From 11 crystals that contain cobalt, a crystal with a net spin moment per atom outside the frozen 4f shells of 0.9 μB, within 0.1 μB, is to be found. Candidates are calculated singly with PBE in VASP 6.6.1.

Values of volume per atom already calculated for the candidates are collected in the following table.

```
candidate	volume per atom (Å³)
Er2Fe2CoSn5 (Ibam)	20.4
Dy3In3Co2Pt (P-62m)	20.9
Pr2Al3Co14 (R-3m)	13.4
Ho5Co2Ni15Ge8 (Amm2)	14.7
SmGaCo (Pnma)	21.4
Sm2Ga2Co5 (R-3m)	15.4
Sm2Ga2Co15 (R-3m)	13.2
NdY3Co16B4 (P6/mmm)	12.5
PrCo9Ge2 (I4_1/amd)	13.0
HoCo2SiB (Cmcm)	13.4
PrCo4B (P6/mmm)	12.9
```

The choice is guided by a trend seen in earlier results for crystals that contain cobalt: as the volume per atom rises, the net spin moment per atom outside the frozen 4f shells mostly falls. Dy3In3Co2Pt is calculated first, giving 0.0 μB. The result is too low. PrCo9Ge2, whose volume per atom is smaller at 13.0 Å³, follows and gives 0.8 μB. The crystal sought is thus identified after two runs.